Band gap of AlSb (zinc blende) as a function of biaxial strain in the (111) plane

At which biaxial strain in the (111) plane does the band gap of AlSb (zinc blende) reach 1.01 eV, within 0.03 eV? Calculations with PBE in ABINIT 10.8.3 answer this. The choice of setting is limited to 0, +1, +2 and +3 %.

The first run is at +2 %. It gives 0.80 eV. This is below the target. With only one run, the direction is unclear. So we also run at +1 %. The result is 1.01 eV. The result is close enough to 1.01 eV. The search ends after two runs.